This search looks for the strain along [100] under uniaxial stress at which the transverse strain of Ni3Ag3Sn2 (Pm) equals -0.27 % within 0.05 %. Each run is a PBEsol calculation in VASP. Calculations can be run at -1.6, -0.8, +0.8 and +1.6 %, but not at values in between or beyond these.

I start at -1.6 %, which gives 0.56 %. So far the result has been too high. A crystal that is stretched in one direction usually shrinks across it, which is why I chose -0.8 % for the next run. The result was 0.27 %.

Drawing a straight line through the last two points, I expect the target at about +0.69 %. The run at +0.8 %, the nearest setting, gives -0.26 %. At +0.8 %, the result is -0.26 %, which meets the target. The search took three runs.

All runs described so far are summarized below, listed in the order they were made.

| strain (%) | transverse strain (%) |
|---|---|
| -1.6 | 0.56 |
| -0.8 | 0.27 |
| 0.8 | -0.26 |